Finding a crystal with a given Debye temperature among crystals of space group P-6m2

The question is which of 14 crystals of space group P-6m2 reaches a Debye temperature of 317 K, to within 10 K. Each candidate is calculated separately with PET-OMat-S, using UPET. For every candidate, the mean atomic mass is already known. It is listed in the table below.

| candidate | mean atomic mass (u) |
|---|---|
| SiSn | 73 |
| Fe7Si4 | 46 |
| CoNi4Pd5 | 83 |
| Fe2CoPd | 69 |
| Al2CuAg | 56 |
| ZrNi6Si3Ge3 | 57 |
| Ti6CrGeC4 | 38 |
| CoCuPt2 | 128 |
| DyFePt4 | 166 |
| Cr2BiSb | 109 |
| Ta2Nb3P5 | 80 |
| CrFe3 | 55 |
| Fe3Pd | 68 |
| Co3Ag | 71 |

Among crystals of space group P-6m2, a higher mean atomic mass mostly goes with a lower Debye temperature, as earlier results show. We use this to choose among the candidates.

Starting with Ta2Nb3P5, we obtain 499 K.

To lower the result, we choose a higher mean atomic mass. The candidate CoCuPt2 (128 u) gives 319 K.

No further crystals need to be checked, because this result is within the tolerance. This crystal is the one that was looked for.